The question is which of 11 films with (100) faces that contain chlorine has a band gap of 1.241 eV, within 0.200 eV. The band gap is calculated with PBEsol in the unnamed plane-wave code, one candidate at a time.

Here is the mean nearest-neighbour distance for each candidate, taken from earlier calculations:

| candidate | crystal structure | film | mean nearest-neighbour distance (Å) |
|---|---|---|---|
| SmClO(100) | P4/nmm | 3.9 Å | 2.4034 |
| CsCuBrCl2(100) | Cmcm | 14.5 Å | 2.6448 |
| K2Na3Cl5(100) | I4/mmm | 6.3 Å | 2.8283 |
| Cs3Rb3IBr2Cl3(100) | Cmm2 | 8.7 Å | 3.4246 |
| Sr2FeClO3(100) | P4/nmm | 3.9 Å | 2.2073 |
| Mn3Co3Cl2F10(100) | – | 10 Å, Cl at the surface | 2.0753 |
| SrCl2(100) | Pnnm | 9.9 Å | 2.8177 |
| Mg3Fe3Cl2F10(100) | – | 10 Å, Cl at the surface | 2.0512 |
| PbClF(100) | P4/nmm | 4.1 Å | 2.4733 |
| Si3SnCl(100) | – | 13 Å, H-capped, Cl at the surface | 2.2990 |
| SrBiClO2(100) | Cmcm | 11.4 Å | 2.3587 |

The choice is guided by a trend seen in earlier results for films with (100) faces that contain chlorine: a larger mean nearest-neighbour distance mostly goes with a larger band gap.

For SrCl2(100), the first candidate, the calculation gives 5.057 eV.

To bring the value down, Mg3Fe3Cl2F10(100) is next, as its mean nearest-neighbour distance is smaller (2.0512 Å). The result is 0.000 eV.

A straight line through the last two results puts the target at a mean nearest-neighbour distance of about 2.2393 Å. Of those left, Sr2FeClO3(100) comes nearest (2.2073 Å), and it gives 0.599 eV.

The last two results, joined by a straight line, reach the target at a mean nearest-neighbour distance of about 2.3746 Å. So next is SrBiClO2(100), with 2.3587 Å, giving 1.563 eV.

Based on a straight line through the previous two results, a mean nearest-neighbour distance of about 2.3081 Å should do it. That makes Si3SnCl(100) (2.2990 Å) the best choice left, and it gives 0.676 eV.

After five runs, I have to report no hit. The guiding rule, together with what the runs gave, puts the mean nearest-neighbour distance of the wanted crystal between 2.2990 Å and 2.3587 Å, with 1.241 eV as the aim. No candidate left untried falls there. Nearest was SrBiClO2(100), with 1.563 eV.